At which strain along [001] under uniaxial stress does the transverse strain of ZnO (rock salt) reach −0.30 %, within 0.06 %? We answer this with calculations using PET-OMat-S in UPET. Only the following settings can be used in a run: -1.5, -0.75, +0.75 and +1.5 %.

The first run, at −0.75 %, gives 0.30 %. At this point the result is too high. It is known that a crystal that is stretched in one direction usually shrinks across it. Applying this, the next setting is +1.5 %, and the run gives −0.57 %.

A linear estimate from the last two runs puts the target near +0.80 %. We use the closest available setting, +0.75 %. It gives −0.29 %. This result is within the tolerance, and the search ends after three runs.

The following table summarizes every run above, listed in the sequence in which it was done.

```
strain (%)  transverse strain (%)
−0.75                        0.30
1.5                         −0.57
0.75                        −0.29
```